## Searching crystals of the WC type for a chosen lattice parameter c

This search goes through 13 crystals of the WC type to find a lattice parameter c of 4.428 Å, within 0.100 Å. One candidate is calculated at a time, using PBEsol in GPAW 26.7.0.

For each candidate, the mean atomic mass is already available:

```
candidate  mean atomic mass (u)
PtMo                        146
MnCo                         57
CoMo                         77
CoAg                         83
HgPb                        204
HfN                          96
SnSb                        120
HfCr                        115
ZrN                          53
MnPd                         81
BP                           21
HfS                         105
CrC                          32
```

Previous results for crystals of the WC type suggest a link: a higher mean atomic mass mostly comes with a larger lattice parameter c. The choice of candidates follows this.

1. First comes HfN, with a lattice parameter c of 2.887 Å.
2. That is too low, so the next candidate has a higher mean atomic mass: PtMo, with 146 u. It gives 4.483 Å.

The result meets the target value 4.428 Å. This crystal is the one sought, found after two runs.